Screening of crystals of space group I-42d that contain sulfur for a target band gap

Among 8 crystals of space group I-42d that contain sulfur, a crystal with a band gap of 2.6 eV (tolerance 0.1 eV) is sought. Candidates are calculated one after the other with AM05 using VASP 6.6.1.

Earlier calculations have given the mean nearest-neighbour distance for every candidate. These values are collected below.

| candidate | mean nearest-neighbour distance (Å) |
|---|---|
| ScCuS2 | 2.34 |
| GeS2 | 2.24 |
| LiAlS2 | 2.31 |
| AlAgS2 | 2.33 |
| AgGaS2 | 2.35 |
| AlCuS2 | 2.27 |
| Ga2GeS | 2.42 |
| GaCuS2 | 2.28 |

Among crystals of space group I-42d that contain sulfur, those with a larger mean nearest-neighbour distance have mostly been found to have a smaller band gap. The choice is guided accordingly.

The search is begun with AlAgS2, for which 1.9 eV is obtained. The value falls short of the target. Next, GaCuS2 is chosen for its smaller mean nearest-neighbour distance (2.28 Å), and 0.9 eV is obtained. The result for GaCuS2 moved away from the target, contrary to the rule of thumb, so the mean nearest-neighbour distance is evidently not the only factor. The search is continued. As the value lies below the target, GeS2 is selected, having a smaller mean nearest-neighbour distance of 2.24 Å. It gives 2.6 eV. The search is ended here, since this crystal is the one sought. It was found after three runs.